Screening crystals of space group Cmcm for a chosen longitudinal speed of sound

The target is a longitudinal speed of sound of 6.225 km/s, within 0.100 km/s. The candidates are 12 crystals of space group Cmcm. Each is calculated in turn with MACE-MPA-0 in MACE.

From earlier calculations we have the following volumes per atom.

```
candidate	volume per atom (Å³)
YMgGe	22.5
AlNiRu	12.9
MgSeO4	12.8
Al2SiO5	9.5
SrCaZnN2	17.9
CsYHgS3	30.1
YTlGe	24.8
FeNi2	11.3
LiTaO3	14.8
Li4SnO4	11.0
MgHf2O5	13.6
VZnO3	14.7
```

Among crystals of space group Cmcm, a larger volume per atom mostly goes with a lower longitudinal speed of sound. Earlier results show this. We use it to pick the next candidate.

1. The first candidate is SrCaZnN2. Its longitudinal speed of sound comes out as 5.381 km/s.
2. This is too low. So a crystal with a smaller volume per atom comes next. That is LiTaO3, with a volume per atom of 14.8 Å³. It gives 3.934 km/s.
3. The value for LiTaO3 moved further from the target. The tendency with volume per atom does not hold here. The search proceeds. As the last result was too low, the search moved to a smaller volume per atom and took Al2SiO5 (9.5 Å³), giving 10.348 km/s.
4. A linear estimate asks for a volume per atom of about 12.9 Å³. Of the remaining crystals, AlNiRu is nearest, with 12.9 Å³. This gives 5.649 km/s.
5. The linear estimate from the last two results is a volume per atom of about 12.5 Å³. The closest remaining candidate is MgSeO4, with 12.8 Å³. Its result is 5.684 km/s.
6. The result lies below the target. So we move to a smaller volume per atom. Li4SnO4, with 11.0 Å³, gives 6.173 km/s.

That is the crystal we wanted. The search took six runs.